At what biaxial strain in the (001) plane does the density of Ga2BAs2P (Imm2) equal 4.961 g/cm³ to within 0.009 g/cm³? This is determined by LDA calculations in SIESTA. Only the settings 0, +1, +2 and +3 % can be computed.

The search begins at 0 %, where the value obtained is 5.027 g/cm³.

The setting +2 % is chosen next, since the value so far is too high and stretching a crystal usually lowers its density. The calculation at +2 % gives 4.905 g/cm³.

A straight line through the last two runs reaches the target at about +1.1 %. The nearest available setting is +1 %, which gives 4.965 g/cm³.

At +1 %, with 4.965 g/cm³, the target of 4.961 g/cm³ is met after three runs.